Finding the biaxial strain in the (001) plane that gives LuTa2InO8 (P2) a chosen band gap

At which biaxial strain in the (001) plane does the band gap of LuTa2InO8 (P2) come to 4.199 eV, within 0.005 eV? Calculations with r2SCAN in the unnamed code answer this. Runs are available only at the following settings: -1.5, 0, +1.5 and +3 %.

A first run at +1.5 % yields 4.164 eV. The result falls short of the target. A second run at +3 % is needed to see which way to go, and it gives 4.113 eV. From a straight line through the two latest results, the target should be reached at roughly +0.5 %. At 0 %, the nearest setting available, the result is 4.201 eV. That falls within the tolerance, which completes the search in three runs.